**How the pressure changes the mean nearest-neighbour distance of Ag6AsPO8 (P23)**

Our task concerns Ag6AsPO8 (P23). We look for the pressure at which its mean nearest-neighbour distance is 1.8746 Å, within 0.0030 Å. The calculations use PBEsol and run in VASP. Keep in mind that only a few settings are available. They are 0, 4, 8, 12 and 16 GPa.

The first run is at 12 GPa. It gives 1.8528 Å. The current value is too low. Here the physics helps, since pressure usually brings the atoms closer together. The next setting is therefore 4 GPa. It gives 1.8798 Å. One result is above the target and one is below. They come from 4 GPa and 12 GPa. So we run at 8 GPa, between them, and obtain 1.8653 Å. No setting hits the target this time. The neighbours 4 GPa and 8 GPa give results on either side of 1.8746 Å. Neither is within the tolerance. The nearer one is 4 GPa, at 1.8798 Å. If we join the two results with a straight line, it reaches the target at about 5.4 GPa.